Exercise: search 8 crystals of space group P-6m2 for a density of states at the Fermi level of 0.24 states/eV per atom. The tolerance is 0.01 states/eV per atom. We calculate one candidate at a time with r2SCAN in the unnamed plane-wave code. All crystal structures had been optimized with rVV10 before the calculations. The table below gives the known mean atomic mass of every candidate.

\begin{tabular}{lr}
\hline
candidate & mean atomic mass (u) \\
\hline
ReMoS4 & 68.40 \\
NiBN2 & 24.38 \\
ReMoSe4 & 99.67 \\
MnBN2 & 23.44 \\
ReMoTe4 & 132.09 \\
VBN2 & 22.44 \\
FeBN2 & 23.67 \\
RuBN2 & 34.97 \\
\hline
\end{tabular}

Earlier results for crystals of space group P-6m2 show a trend. Those with a higher mean atomic mass mostly have a higher density of states at the Fermi level. We use this to guide the choice.

Step 1: calculate ReMoSe4. The result is 0.44 states/eV per atom. This is too high. So we choose a crystal with a lower mean atomic mass: RuBN2, with 34.97 u. It gives 0.24 states/eV per atom. The result agrees with the target 0.24 states/eV per atom within the tolerance. The search ends with this crystal after two runs.